### Finding the pressure that gives Ti4CdP4S (I4/mmm) the wanted density of states near the Fermi level

The task is to find the pressure that brings the density of states near the Fermi level of Ti4CdP4S (I4/mmm) to 0.680 states/eV per atom, within 0.009 states/eV per atom, using PBEsol in SIESTA 5.4.2. Our options for the calculation are 0, 4, 8 and 16 GPa. Any answer has to be one of these.

Starting with 0 GPa, the result is 0.757 states/eV per atom. Look at where we started: an end of the range, and the value was already too high. Only one direction is left, so we go to 8 GPa, which gives 0.638 states/eV per atom. Drawing a straight line through these two points, the target falls at roughly 5.2 GPa. We go to 4 GPa, the closest setting we can use, and get 0.686 states/eV per atom. Close enough to 0.680 states/eV per atom, and the search ends after three runs.